**Ionisation energy search among films that contain gadolinium**

Which of 10 films that contain gadolinium has an ionisation energy of 5.940 eV within 0.100 eV? Candidates calculated in turn with PBE using VASP. Known values of band gap from previous calculations, per candidate:

| candidate | crystal structure | film | band gap (eV) |
|---|---|---|---|
| GdH3O3(0001) | P6_3/m | 7.2 Å | 3.4 |
| GdAgS2(11-20) | R3m | 6.6 Å | 0.7 |
| GdYSb2(11-20) | R-3m | 4.4 Å | 0.5 |
| GdInN2(11-20) | R-3m | 3.5 Å | 0.3 |
| GdCl3(0001) | P6_3/m | 4.1 Å | 2.5 |
| KGdSeO(11-20) | R3m | 3.8 Å | 2.1 |
| GdVO4(110) | I4_1/amd | 10.3 Å | 2.7 |
| NaGdO2(001) | I4_1/amd | 5.3 Å | 2.4 |
| Gd2O3(0001) | P-3m1 | 17.9 Å | 3.0 |
| GdO(110) | zinc blende | 7.6 Å | 0.2 |

Earlier results for films that contain gadolinium show that a larger band gap mostly goes with a higher ionisation energy. This guides the choice of candidates here.

First candidate: GdAgS2(11-20). Ionisation energy: 4.566 eV.

Below target, so larger band gap next: KGdSeO(11-20), band gap 2.1 eV, gives 4.686 eV.

This is too low, so the next candidate has a larger band gap: Gd2O3(0001), with 3.0 eV. It gives 5.870 eV.

This crystal fits. No further candidates checked.